# Screening crystals with the rock-salt structure that contain oxygen by lattice parameter a

Which of 10 crystals with the rock-salt structure that contain oxygen has a lattice parameter a of 5.251 Å, within 0.050 Å? Lattice parameter a is calculated one candidate at a time with r2SCAN in VASP.

Each candidate with its known mean atomic mass:

```
candidate  mean atomic mass (u)
LiO                          11
TiO                          32
MnO                          35
PbO                         112
CuO                          40
BeO                          13
ZnO                          41
GeO                          44
RbO                          51
CeO                          78
```

The choice is guided by earlier results for crystals with the rock-salt structure that contain oxygen: where the mean atomic mass is higher, the lattice parameter a is mostly larger.

1. ZnO first: 4.276 Å.
2. That is too low, so the next candidate has a higher mean atomic mass: PbO, with 112 u. It gives 5.219 Å.

That meets the target. The search ends with this crystal after two runs.